This search goes through 10 crystals of three elements to find one with an effective hole mass of 0.49 mₑ, within 0.04 mₑ. The effective hole mass is calculated for one candidate at a time, using PBE in GPAW 26.7.0. These calculations start from structures that had already been relaxed with PBEsol. Earlier calculations give the minimum direct gap for each candidate:

```
candidate            minimum direct gap (eV)
Au4PF (P-43m)                          0.547
Li4SiO4 (Cmcm)                         5.495
Al5As2P3 (Imm2)                        1.309
ScGaN2 (R3m)                           2.410
Cu8SO3 (P-42m)                         0.725
Si3CO8 (Cmmm)                          2.113
Al2Ga3As5 (Imm2)                       1.062
CeSO (half-Heusler)                    1.252
Bi2SeO2 (I4/mmm)                       1.516
MgGeP2 (I-42d)                         1.426
```

Earlier results for crystals of three elements show that those with a larger minimum direct gap mostly have a larger effective hole mass. We use that to pick the next candidate.

Starting with Li4SiO4, we get 2.69 mₑ.

To bring the value down, we choose a crystal with a smaller minimum direct gap, namely Bi2SeO2 (1.516 eV). The result is 0.49 mₑ.

This crystal meets the target of 0.49 mₑ within the tolerance, and the search ends.